The aim is to find the strain along [010] under uniaxial stress at which the volume per atom of HfTiO4 (Cm) reaches 13.61 Å³, within 0.01 Å³. This is determined from PBE calculations in the unnamed plane-wave code. Results can be obtained for -2, -1, 0, +1 and +2 %, and for no setting in between or beyond.

At -1 %, the first calculation gives 13.54 Å³. The last result is too low. Given that stretching a crystal usually gives it more volume, the search moves to 0 %. This setting yields 13.61 Å³. This meets the target: at 0 %, the result is 13.61 Å³, after two runs in total.